The question: at which pressure does the volume per atom of ScSn2BiO6 (Imm2) reach 14.64 Å³, within 0.06 Å³? Calculations with PBE in VASP answer it. Runs are available only at 0, 2, 4 and 6 GPa.

The search starts at 0 GPa, which gives 15.46 Å³. So far the value is too high. We know that pressure lowers the volume per atom. The search therefore moves to 2 GPa. The result is 14.98 Å³.

Draw a straight line through the last two results. It meets the target near 3.4 GPa. We run the nearest setting, 4 GPa, and get 14.61 Å³. This meets the target within the tolerance. The search took three runs.